# Searching among crystals that contain tellurium for a given shear modulus

Which of 12 crystals that contain tellurium has a shear modulus of 28.1 GPa, within 0.8 GPa? The shear modulus is calculated with Stillinger-Weber in LAMMPS, one candidate at a time.

Earlier calculations provide the following volume per atom for the candidates.

\begin{tabular}{lrr}
\hline
candidate & structure & volume per atom (Å³) \\
\hline
Cd5TeSe4 & Imm2 & 28.9 \\
Zn2HgTe2S & P3m1 & 26.8 \\
CdHg2Te3 & P3m1 & 33.8 \\
Zn2Cd2Te2SeS & P3m1 & 27.3 \\
Cd6TeS5 & C2 & 26.2 \\
ZnHg3Te4 & Cm & 32.3 \\
Zn6Te5S & Cm & 26.8 \\
Hg5TeSe4 & I-4m2 & 29.2 \\
ZnCd2Hg3Te3Se3 & Cm & 29.8 \\
Zn6Te3Se2S & P31m & 25.2 \\
CdHg4Te4Se & P1 & 32.5 \\
Zn7CdTeSe3S4 & Pm & 22.7 \\
\hline
\end{tabular}

The choice is guided by earlier results for crystals that contain tellurium. In these, a larger volume per atom mostly accompanies a lower shear modulus.

Starting with CdHg4Te4Se, the result is 16.3 GPa. To raise the value, a candidate with a smaller volume per atom is taken: Zn2Cd2Te2SeS, at 27.3 Å³. The result is 28.3 GPa. This is the crystal sought. The search ends after two runs.